We're looking through 10 crystals with the spinel structure for a band gap of 2.25 eV, with a tolerance of 0.20 eV. The band gap of each candidate is calculated with HSE06@PBE in GPAW as we go. Before any of these calculations, the crystal structures had been relaxed with PBE, which is another method. For every candidate, we already know the mean atomic mass, listed here:

| candidate | mean atomic mass (u) |
|---|---|
| CaLu2S4 | 74.04 |
| Na2WO4 | 41.97 |
| Ge2SiN4 | 32.77 |
| MgRh2O4 | 42.02 |
| Na2WS4 | 51.15 |
| HfZn2O4 | 53.32 |
| Na2WSe4 | 77.96 |
| K2WO4 | 46.58 |
| In2HgS4 | 79.78 |
| ZnIn2S4 | 60.47 |

We can lean on earlier results here. For crystals with the spinel structure, a higher mean atomic mass mostly comes with a smaller band gap.

1. We start with HfZn2O4, whose band gap comes out as 4.29 eV.
2. The value is too high. A crystal with a higher mean atomic mass is taken next, CaLu2S4 (74.04 u), and gives 3.71 eV.
3. The result exceeds the target, and the search turns to a higher mean atomic mass. The choice is In2HgS4, at 79.78 u, which yields 1.24 eV.
4. Drawing a straight line through these two points, the target falls near a mean atomic mass of 77.43 u. Closest among the remaining crystals is Na2WSe4 (77.96 u), which gives 2.11 eV.

That matches 2.25 eV, so the search ends here after four runs.